Exercise: at which pressure does the density of ZrSi2O6 (C222) reach 2.684 g/cm³, within 0.010 g/cm³? We answer this with calculations using r2SCAN in the unnamed plane-wave code. The runs can be done at 0, 2, 4 and 8 GPa. No other settings are possible.

The first setting is 4 GPa. The value there is 2.740 g/cm³. The value so far is too high. We know that pressure raises the density. So the next setting is 0 GPa, on the side this points to. It gives 2.635 g/cm³. By a linear estimate, the target is reached at about 1.9 GPa. We take 2 GPa, the nearest setting. The run gives 2.687 g/cm³. This value is close enough to the target of 2.684 g/cm³. The search stops here.